Here, PBE calculations in the unnamed code locate the isotropic strain that gives TiSi2 (Fddd) a volume per atom of 13.20 Å³ to within 0.20 Å³. Only the settings -5.29, -2.69, 0, +0.86, +2.66 and +4.09 % are available for this search.

The search begins at -5.29 %, which yields 12.04 Å³.

The value so far is too low. Since a stretched lattice has more volume per atom, the search moves to 0 %, which gives 14.18 Å³.

A linear estimate from the last two runs puts the target near -2.42 %. The run at -2.69 %, the closest setting available, gives 13.06 Å³.

The value falls within the tolerance of the target, which ends the search.